# In search of the right pressure: the mean nearest-neighbour distance of MnO2 (P4_2nm)

The aim here is to find the pressure at which MnO2 (P4_2nm) attains a mean nearest-neighbour distance of 1.843 Å, to within 0.001 Å. The answer comes from calculations with PBE, run in the unnamed plane-wave code. Calculations are available only at the following settings: 0, 4, 8 and 12 GPa.

The search begins at 0 GPa, where the result is 1.866 Å. It is well established that pressure usually brings the atoms closer together. As the current result was too high, the setting 8 GPa was the sensible next choice, and it returned 1.851 Å. A straight line through the last two runs reaches the target at about 12.3 GPa. The nearest available setting is 12 GPa, which gives 1.843 Å. This meets the target within the tolerance, and three runs were needed in all.